Target band gap for MgO (rock salt) and the pressure that yields it

Target: a band gap of 5.492 eV for MgO (rock salt), within 0.020 eV. The pressure is varied. Runs use TPSS in Quantum ESPRESSO. Structures were relaxed with r2SCAN before these calculations. Runs are available only at 0, 1.5, 3, 4.5 and 6 GPa.

At 0 GPa, the first run gives 5.146 eV. Since the first value was too low and came from an end setting, the search can only move one way. It moves to 3 GPa, which gives 5.314 eV. A straight line through the two latest runs meets the target at about 6.2 GPa. At 6 GPa, the nearest setting, the run gives 5.481 eV. This meets the target of 5.492 eV. No further runs.